The aim is to determine the biaxial strain in the (001) plane for which Ba2HfTiO6 (P4/mmm) attains a band gap of 1.836 eV, within a tolerance of 0.002 eV. The calculations are carried out in VASP 6.6.1 with AM05. All structures used here were previously relaxed with HSE06. Calculations are available only at the following settings: -1.5, -0.75, 0, +0.75 and +1.5 %.

A first calculation at 0 % returns 1.806 eV. As the result falls short of the target and the direction of change is not yet known, a further run follows at +1.5 %, giving 1.730 eV.

A linear estimate based on the last two results places the target near -0.59 %. The closest setting that can be used is -0.75 %, and it yields 1.837 eV. With this result inside the tolerance, the search is complete after three runs.